**Which of the crystals of space group R3m has the wanted minimum direct gap?**

The task is to find, among 12 crystals of space group R3m, a crystal whose minimum direct gap is 1.73 eV. A deviation of 0.08 eV is allowed. The calculations use r2SCAN in the unnamed code, one crystal after another.

Each candidate's volume per atom is known from earlier calculations and is shown in the table.

```
candidate   volume per atom (Å³)
AlIn4As5                    27.3
Al4HgAs4Se                  23.9
Zn3Cd2SeS4                  22.5
Al7Sb3As4                   25.6
Mg2Zn3SeS4                  21.4
Al5Sb3P2                    25.7
ZnCdSe2                     25.7
Hf4SeS7                     23.5
ScInCdO4                    13.7
LiYTe2                      37.3
MgGaInO4                    11.6
ZnBeS2                      17.0
```

What do earlier results tell us? For crystals of space group R3m, the minimum direct gap is mostly smaller when the volume per atom is larger. We pick candidates with this in mind.

First we calculate Al4HgAs4Se. This gives 1.52 eV.

We are too low. A crystal with a smaller volume per atom should help. Zn3Cd2SeS4 has 22.5 Å³ and gives 1.69 eV.

This crystal meets the target of 1.73 eV. We stop after two runs.